This section looks for the share of Zn replaced by Cd that brings the lattice parameter a of MgZnTe2 (P3m1) to 4.50 Å within 0.01 Å. Each run is an r2SCAN calculation in the unnamed code. You can pick from 0, 33.3, 66.7 and 100 %, and no other settings are possible for the runs.

The first setting is 0 %, which gives 4.43 Å.

The first run used the setting at one end of the range, and its result was too low. That leaves only the settings on one side, so the next run uses 33.3 %, which gives 4.49 Å. We stop at 33.3 %, where the value of 4.49 Å meets the target. In total we made two runs.